Take 9 lithium-doped crystals. We look for a maximum gap near the Fermi level of 2.42 eV, with a tolerance of 0.09 eV. We calculate one crystal after another with r2SCAN+rVV10 in the unnamed plane-wave code. Earlier calculations already give the change in volume per atom for each candidate. The table shows them.

| candidate | crystal structure | defect | change in volume (%) |
|---|---|---|---|
| Bi2SeO2 | I4/mmm | Li-doped, cell of 25 atoms | -0.4 |
| Mg3ZnO4 | Pm-3m | Li-doped, cell of 64 atoms | -0.7 |
| CuSiO3 | Pmma | Li-doped, cell of 40 atoms | -1.3 |
| GeO2 | Pbcn | Li-doped, cell of 24 atoms | 1.9 |
| InSe | R3m | Li-doped, cell of 28 atoms | -2.4 |
| InCuSe2 | I-42d | Li-doped, cell of 40 atoms | -1.3 |
| SnSb2Te2Se2 | R3m | Li-doped, cell of 28 atoms | -2.1 |
| S | P3_221 | Li-doped, cell of 27 atoms | -0.9 |
| Mg3Zn2CdO6 | P31m | Li-doped, cell of 36 atoms | -1.0 |

Among lithium-doped crystals, earlier results link the two properties. A larger change in volume per atom mostly comes with a larger maximum gap near the Fermi level. That guides the next choice.

The first candidate is Li-doped Bi2SeO2. Its maximum gap near the Fermi level comes out at 1.22 eV. The value is below the target. Next comes a crystal with a larger change in volume per atom: Li-doped GeO2, at 1.9 %. Its result is 2.43 eV. That is close enough to the target. This crystal is the one, and it took two runs to find.